Locating the biaxial strain in the (10-10) plane at which Si2GeSn3 (P3m1) attains a required in-plane stress

This section describes a search for the biaxial strain in the (10-10) plane at which the calculated in-plane stress of Si2GeSn3 (P3m1) equals -0.4 GPa within 0.1 GPa. All runs used SevenNet-l3i5 as implemented in SevenNet. Runs are available at -1, -0.5, +0.5 and +1 % and at no other settings.

The initial setting of +0.5 % results in 0.4 GPa.

The current value is too high. As more stretching needs more tensile stress, the appropriate next setting is -0.5 %, and this yields -0.4 GPa.

As this falls within the tolerance, the search stops, having taken two runs in total.